Identifying a crystal with the target band gap among crystals that contain arsenic

Which of 9 crystals that contain arsenic has a band gap of 0.527 eV within 0.050 eV? The band gap is calculated with PBE in the unnamed code, one candidate at a time. Each candidate's mean atomic mass, already known, is listed in the table.

```
candidate,structure,mean atomic mass (u)
Al3In3Sb2AsP3,Amm2,69.73
In6AsP5,C222,76.56
Al3SbAs2,Imm2,58.76
Al2B2AsP3,Amm2,30.43
In6SbAs2P3,Cm,87.79
SiGeSnAs4,P2,74.16
AlBAs2,Pmn2_1,46.91
Li2TaAsO6,R3,36.57
Mn3Co3SbAsP,P-6,63.25
```

Earlier results for crystals that contain arsenic show that those with a higher mean atomic mass mostly have a smaller band gap, which guides the choice.

Mn3Co3SbAsP comes first and gives 0.000 eV. This is too low, so a crystal with a lower mean atomic mass follows: AlBAs2 (46.91 u), which gives 0.508 eV. This is the crystal sought, and the search ends.